Which of 10 crystals of space group P321 reaches a band gap on the k-point mesh of 1.91 eV, to within 0.10 eV? Candidates are calculated in turn with PBE+U in VASP 6.6.1. Gaps under 0.1 eV are given as zero.

The following table collects the formation energy of each candidate from earlier calculations.

| candidate | formation energy (eV/atom) |
|---|---|
| La3ZrMn5O14 | −2.75 |
| LiMnGaF6 | −3.04 |
| LiMnInF6 | −2.96 |
| LiMnAlF6 | −3.45 |
| RbFeSe2O8 | −1.43 |
| NaInCoF6 | −2.72 |
| Sr3CoGe5O14 | −2.46 |
| LiGaFeF6 | −2.90 |
| La3VGa5O14 | −2.87 |
| LiMnCoF6 | −2.73 |

Earlier results for crystals of space group P321 show that those with a higher formation energy mostly have a smaller band gap on the k-point mesh, and this guides the choice of candidates.

1. For LiGaFeF6, the first candidate, the result is 3.18 eV.
2. A value that is too high calls for a higher formation energy, so Sr3CoGe5O14, whose formation energy is −2.46 eV/atom, is calculated next, giving 1.88 eV.

The search therefore ends here, with this crystal as the one sought.